The task: among 8 crystals of space group R3m, find a crystal with a maximum zone-centre phonon frequency without LO shift of 291.57 cm⁻¹, within 20.00 cm⁻¹. SIESTA with LDA calculates one candidate after another. Earlier calculations provide the following values of the volume per atom for the candidates.

```
candidate,volume per atom (Å³)
ZrMoCN,10.94
GaInBiSb,32.63
AuBiPI,26.54
SiPbSbAs,31.97
AlInO3,10.68
Hf2BrN2Cl,16.74
WTeS,20.13
AgBiPI,25.29
```

The choice follows a trend from earlier results for crystals of space group R3m: those with a larger volume per atom mostly have a lower maximum zone-centre phonon frequency without LO shift. For AlInO3, the first candidate, the calculated maximum zone-centre phonon frequency without LO shift is 669.55 cm⁻¹. This is too high, so the next candidate has a larger volume per atom: AuBiPI, with 26.54 Å³. It gives 234.48 cm⁻¹. From a straight line through the last two results, the target corresponds to a volume per atom of about 24.46 Å³. Of the crystals left, AgBiPI (25.29 Å³) fits best and returns 252.68 cm⁻¹. The result lies below the target. We therefore turn to WTeS, whose volume per atom of 20.13 Å³ is smaller, and obtain 398.01 cm⁻¹. The results collected so far and the rule behind the search point to a volume per atom between 20.13 Å³ and 25.29 Å³. The untried candidates do not reach into this window, so the search closes without a find. Of the crystals computed, AgBiPI comes closest, with 252.68 cm⁻¹.